### Target effective hole mass of SiC (R3m): search over biaxial strain in the (0001) plane

Runs with PBEsol in Quantum ESPRESSO 7.5 determine at which biaxial strain in the (0001) plane the effective hole mass of SiC (R3m) comes to 0.722 mₑ, within 0.010 mₑ. Runs are possible only at the following settings: -1.2, 0, +1.2 and +2.4 %.

The search starts at 0 %, with a result of 0.616 mₑ.

The result lies below the target, and a single run gives no direction. The run at +1.2 % gives 0.525 mₑ.

By a straight line through the last two runs, the target lies near -1.4 %. At -1.2 %, the nearest available setting, the result is 0.724 mₑ.

That is close enough to the target, so the search stops here.